**Matching a target in-plane stress of TiTaNb2Co8 (R3m) through adjustment of the biaxial strain in the (0001) plane**

This section seeks the biaxial strain in the (0001) plane for which TiTaNb2Co8 (R3m) attains an in-plane stress of −11.7 GPa, allowing a deviation of 1.0 GPa. The in-plane stress is calculated with MACE-MPA-0 using MACE. Runs were possible at -3, -1.5, +1.5 and +3 % only, and the discussion below is confined to these settings.

At +3 %, the initial calculation yields a value of 8.6 GPa.

At −1.5 %, the calculation gives −5.3 GPa. This setting was selected because the preceding value was too high and because more stretching needs more tensile stress.

A linear estimate based on the last two runs places the target near −3.6 %. The closest setting that can be used is −3 %, and there the result is −11.5 GPa.

The result at −3 %, −11.5 GPa, lies within the tolerance of the target, so that three runs suffice.